The aim is to establish, by HSE06 calculations in Quantum ESPRESSO, the biaxial strain in its plane at which the ionisation energy of WS2 (single layer) equals 6.167 eV to within 0.005 eV. All structures were first relaxed at the PBEsol level. Runs are limited to -1, -0.5, 0, +0.5 and +1 %, and no intermediate settings are available.

Starting at 0 %, the value obtained is 6.210 eV. The result exceeds the target, but one run cannot show the trend. A second run at +1 % gives 6.260 eV.

A straight line through the last two runs reaches the target at about -0.86 %. The nearest available setting is -1 %, which gives 6.164 eV. The result is within tolerance of the target of 6.167 eV, and the search closes here.

The following table summarises every run, in the sequence in which each was made.

| strain (%) | ionisation energy (eV) |
|---|---|
| 0 | 6.210 |
| 1 | 6.260 |
| -1 | 6.164 |